We require a crystal, from 10 crystals that contain lead, whose band gap is 1.72 eV (tolerance 0.10 eV). Each candidate is calculated in turn with VASP at the r2SCAN level.

For each candidate, the formation energy from previous calculations is tabulated below.

| candidate | structure | formation energy (eV/atom) |
|---|---|---|
| La2ZrPbO6 | R32 | −2.93 |
| GeSn4PbSe6 | C2/m | −0.40 |
| NaPbI3 | cubic perovskite | −0.96 |
| Ge3Sn2Pb7 | P3m1 | 0.22 |
| BaPb3 | R-3m | −0.50 |
| Si3GeSn3Pb2C3 | Cm | 0.55 |
| ZrSnPb2O6 | Pm | −2.19 |
| GePb3C2 | Cm | 1.13 |
| HfSnPb2O6 | Pmm2 | −2.24 |
| BaTa2Al2Pb3O12 | I4mm | −2.68 |

Among crystals that contain lead, a higher formation energy has generally gone with a smaller band gap in earlier results, and the search is steered accordingly.

We began with HfSnPb2O6, which gives 3.23 eV.

Since the value is too high, the search moves to a higher formation energy and takes BaPb3 (−0.50 eV/atom), which yields 0.00 eV.

The last two results, joined by a straight line, point to a formation energy of about −1.43 eV/atom. NaPbI3, with −0.96 eV/atom, is the closest remaining candidate and gives 1.69 eV.

This crystal meets the requirement, and no further candidates need checking.